The target is a transverse speed of sound of 1.57 km/s, within 0.08 km/s. There are 12 crystals of space group I-4m2 to choose from. Each is calculated in turn with PBEsol in VASP.

All candidates have a known mean atomic mass. The table gives these values.

| candidate | mean atomic mass (u) |
|---|---|
| Al5As4P | 46.6 |
| Ga5In3Sb8 | 104.2 |
| Ga2InB2As5 | 65.0 |
| MgCd2Te2S | 89.4 |
| Mg3Te2Se | 67.8 |
| MgCd2Te3 | 105.3 |
| Hg3TeS2 | 132.2 |
| LaNbSiGeO8 | 38.4 |
| LaNbSi2O8 | 34.7 |
| HfTiSi2S8 | 44.9 |
| LuYV2O8 | 41.1 |
| Y2VAsO8 | 36.0 |

We choose candidates using a trend in earlier results for crystals of space group I-4m2. In these, the transverse speed of sound is mostly lower when the mean atomic mass is higher.

1. For Y2VAsO8, the first candidate, the calculated transverse speed of sound is 3.44 km/s.
2. The result is above the target. The next choice is MgCd2Te3, with a higher mean atomic mass of 105.3 u. It gives 1.60 km/s.

The result is close enough to the target of 1.57 km/s. This crystal is the answer, found after two runs.